The aim was to find the biaxial strain in its plane at which the minimum direct gap of GeS (single layer) reached 2.11 eV, within 0.01 eV. Calculations with r2SCAN in GPAW were used. All structures were taken from prior relaxations with PBE. Runs were possible only at -0.5, 0, +0.5 and +1 %.

The first run, at 0 %, gave 2.15 eV. The value was above the target. With a single run the direction was unknown, so a second run followed at +1 %, giving 2.23 eV. A straight line through the two latest runs gave about −0.50 % for the target, so the next run was at −0.5 %, the closest available. It gave 2.11 eV. As this lay within the tolerance, the search stopped here, having used three runs.